**Finding a target density of states near the Fermi level among elemental crystals**

We search 9 elemental crystals for a density of states near the Fermi level of 0.613 states/eV per atom, within 0.060 states/eV per atom. Each candidate is calculated in turn with PBEsol in the unnamed code.

Earlier calculations provide the volume per atom for each candidate, as listed in the table.

| candidate | structure | volume per atom (Å³) |
|---|---|---|
| Pd | fcc | 14.561 |
| Fe | bcc | 10.810 |
| Al | fcc | 16.177 |
| Sn | I4_1/amd | 26.909 |
| Pt | R-3m | 15.097 |
| Sn | bcc | 26.022 |
| Sn | P6_3/mmc | 34.888 |
| W | Cccm | 16.086 |
| Ti | hcp | 16.727 |

Earlier results for elemental crystals show that those with a larger volume per atom mostly have a lower density of states near the Fermi level. This guides the choice of candidate.

The first candidate is Sn (I4_1/amd). Its density of states near the Fermi level comes out at 0.467 states/eV per atom.

Since the result is too low, Sn (bcc) comes next. Its volume per atom of 26.022 Å³ is smaller. The calculation gives 0.572 states/eV per atom.

The crystal matches the target within the tolerance. The search ends.